This search goes through 13 crystals of space group P-4m2 until one reaches a longitudinal speed of sound of 5.69 km/s within 0.10 km/s. Calculations use PET-OMAD-S in UPET 0.3.1, one candidate at a time.

The mean atomic mass of each candidate is already known:

```
candidate,mean atomic mass (u)
Al2W5Mo,134
ScAlN2,25
Hf3WO8,71
Si5Sn3,62
Li2Al2SiGe,28
Ni2NF,38
GaInSb2,107
ZnHgSe2,106
GaIn3As2P2,78
Li2MgZnAs2,42
MgZnO2,30
LiIn3As2Se2,82
MgZnSe2,62
```

The choice of candidate follows a trend seen in earlier results for crystals of space group P-4m2: a higher mean atomic mass mostly comes with a lower longitudinal speed of sound.

1. First, Al2W5Mo is calculated, giving a longitudinal speed of sound of 5.35 km/s.
2. That is too low, so a crystal with a lower mean atomic mass comes next: GaInSb2, with a mean atomic mass of 107 u. It gives 3.60 km/s.
3. The result for GaInSb2 moved away from the target, against the rule of thumb, so the mean atomic mass is not all that counts. Since the value is too low, we choose Si5Sn3, whose mean atomic mass is lower at 62 u. The result is 5.06 km/s.
4. The last two results, on a straight line, reach the target at a mean atomic mass of about 43 u. We take Li2MgZnAs2 (42 u), the nearest remaining, and get 5.15 km/s.
5. Since the value is too low, we choose Li2Al2SiGe, whose mean atomic mass is lower at 28 u. The result is 6.80 km/s.
6. Joining the last two results by a straight line gives a mean atomic mass of about 37 u. Ni2NF, with 38 u, is nearest among those left and yields 5.66 km/s.

This crystal matches the target of 5.69 km/s, and the search ends after six runs.